Which of 14 crystals that contain aluminium has a minimum direct gap of 2.93 eV, within 0.10 eV? To answer this, the candidates are calculated one at a time with PBEsol in GPAW 26.7.0. The geometry of each crystal was relaxed beforehand, using PBE. The table lists each candidate with its mean atomic mass, which is already known.

| candidate | structure | mean atomic mass (u) |
|---|---|---|
| ZnAl4CdO8 | F-43m | 30 |
| TaAlSn2O6 | P4/mmm | 54 |
| AlIn3O6 | Cm | 47 |
| AlGaIn2P4 | P3m1 | 56 |
| BaZrAl2O6 | P4/mmm | 38 |
| Ca2TaAlO6 | P4/mmm | 38 |
| NbAlSi2O8 | I-4m2 | 25 |
| NaAlAsI | Fmmm | 63 |
| YAlO3 | C2/m | 33 |
| Al8GaInSb10 | Cm | 81 |
| AlGaIn2O6 | R3 | 42 |
| YAl2In3N6 | Cm | 48 |
| Y2ScAl2N5 | C2/m | 35 |
| AlI3O9 | P6_3 | 42 |

The choice is guided by earlier results. For crystals that contain aluminium, those with a higher mean atomic mass mostly show a smaller minimum direct gap. The first calculation is for YAl2In3N6. Its minimum direct gap is 0.92 eV. This is too low. So the next candidate should have a lower mean atomic mass. It is NbAlSi2O8, with a mean atomic mass of 25 u. It gives 3.41 eV. On a straight line through the last two points, the target lies at a mean atomic mass of about 29 u. ZnAl4CdO8, with 30 u, is nearest among those left. Its result is 3.00 eV. This is the crystal that was looked for. The search ends here.